**Finding the biaxial strain in the (0001) plane that gives Sn2SeS3 (P3m1) a chosen density**

We seek the biaxial strain in the (0001) plane at which Sn2SeS3 (P3m1) has a density of 4.64 g/cm³, to within 0.01 g/cm³, and determine it with rev-vdW-DF2 calculations in VASP 6.6.1. For this question the available settings are 0, +1, +2 and +3 %, and the answer must be drawn from among them.

We begin at 0 % and obtain 4.79 g/cm³. The value so far is too high. Since stretching a crystal usually lowers its density, the next setting lies on the side that corrects this, and it is +1 %. It gives 4.73 g/cm³. The step was in the right direction but too short. A run further on, at +2 %, gives 4.68 g/cm³. A straight line through the last two points meets the target at about +2.8 %. The nearest available setting, +3 %, yields 4.64 g/cm³. This is close enough to the target, and no further run is needed.